Screening of crystals that contain niobium for a chosen net spin moment per atom

I wanted to find which of 14 crystals that contain niobium has a net spin moment per atom of 0.87 μB, within 0.03 μB, calculating the net spin moment per atom for one candidate at a time with r2SCAN in the unnamed code.

The table below gives the density of states near the Fermi level of each candidate, taken from earlier calculations.

```
candidate  structure  DOS within 0.2 eV of the Fermi level (states/eV per atom)
TiNbO4         I-4m2                                                       0.40
Nb4CrN5       I4/mmm                                                       0.39
NbRuO4          Cmmm                                                       0.36
TiNbO4         P-4m2                                                       0.56
ZrNbV2N4      P4/mmm                                                       0.50
ErNbInC       P6_3mc                                                       0.36
NbCo4Mo         C2/m                                                       0.74
NbVO4           Cmmm                                                       0.36
Ba2NbFeO6     P4/mmm                                                       0.14
NbRuPb2O6     P4/mmm                                                       0.21
Ti2NbPbO6     P4/mmm                                                       0.30
TiNbCo4        F-43m                                                       1.08
NbCo6Mo       P4/mmm                                                       0.86
Ba2NbRuO6     P4/mmm                                                       0.20
```

I guide the choice by a trend seen in earlier results for crystals that contain niobium: those with a higher density of states near the Fermi level mostly have a larger net spin moment per atom.

My first calculation was for NbVO4. It gave 0.33 μB. The result is below the target. Next came NbCo4Mo, with a higher density of states near the Fermi level of 0.74 states/eV per atom, which gave 0.86 μB. With this result inside the tolerance, I have found the crystal, after two runs.